Question: at which biaxial strain in the (0001) plane does the density of AlInAs2 (R3m) reach 4.732 g/cm³, within 0.010 g/cm³? Answered by calculations with PBEsol in Quantum ESPRESSO 7.5. The calculations can be done at -1, 0, +1 and +2 % and at no other settings.

At 0 % the first run gives 4.761 g/cm³.

So far the value is too high. The next run uses +2 %, chosen because stretching a crystal usually lowers its density. It gives 4.629 g/cm³.

Bracket 0 % to +2 %. Intermediate run at +1 %: 4.695 g/cm³.

The target 4.732 g/cm³ falls between the results of the neighbouring settings 0 % and +1 %. Neither is within tolerance. Best available: 0 %, 4.761 g/cm³. By linear interpolation the target would be reached near +0.4 %.